## Searching films that contain tin for a wanted surface energy

Suppose we want a crystal with a surface energy of 1.23 J/m², give or take 0.03 J/m², among 11 films that contain tin. We calculate the surface energy of the candidates one by one with PBEsol, using the unnamed plane-wave code. Before starting, it helps to look at the mean nearest-neighbour distance of the candidates, which earlier calculations have already provided.

| candidate | crystal structure | film | mean nearest-neighbour distance (Å) |
|---|---|---|---|
| SnO2(010) | Pbca | 4.8 Å | 1.9783 |
| NiAg2Sn(100) | Pmn2_1 | 4.6 Å | 2.6421 |
| InSn(010) | C2/m | 8.4 Å | 3.2050 |
| Y2Al3SiSn(010) | Cm | 8.2 Å | 2.7211 |
| MoSiSn(0001) | P3_212 | 7.0 Å | 2.5556 |
| Al2Sn(11-20) | P6_222 | 11.2 Å | 2.8390 |
| CuAuSn(100) | I4/mmm | 8.2 Å | 2.6243 |
| Cu2Sn3(0001) | P6_3/mmc | 6.3 Å | 2.6389 |
| CuAg2Sn(100) | P2_1/m | 9.8 Å | 2.6962 |
| Ni3Ag2Sn2(010) | Cm | 4.0 Å | 2.4455 |
| AuSn2Sb2(001) | C2/c | 6.5 Å | 2.6812 |

To choose among the candidates, we relied on a trend seen in earlier results for films that contain tin: a larger mean nearest-neighbour distance mostly goes with a lower surface energy.

The calculation for NiAg2Sn(100), the first candidate, gives 0.92 J/m². We need to bring the value up, so the next crystal should have a smaller mean nearest-neighbour distance. We pick Ni3Ag2Sn2(010) (2.4455 Å) and get 1.21 J/m². This crystal is therefore the one we set out to find, with 1.23 J/m² as the target, and no further candidates needed checking.